On the share of Al replaced by Zn required for a prescribed lattice parameter c of TiNbAl6 (C2/m)

For TiNbAl6 (C2/m), the share of Al replaced by Zn is sought that yields a lattice parameter c of 7.615 Å, with a tolerance of 0.002 Å. Answers are obtained from PET-OMAD-S calculations carried out with UPET 0.3.1. Calculations could be carried out only at 0, 5.56, 8.33 and 16.67 %.

The search starts at 5.56 % and returns 7.632 Å. The result exceeds the target. As the direction of the dependence is not yet known, a further run at 0 % is performed, yielding 7.645 Å. A straight line through the last two runs reaches the target at approximately 12.8 %. The nearest available setting, 16.67 %, gives 7.614 Å. This falls within the tolerance, and the search is accordingly concluded.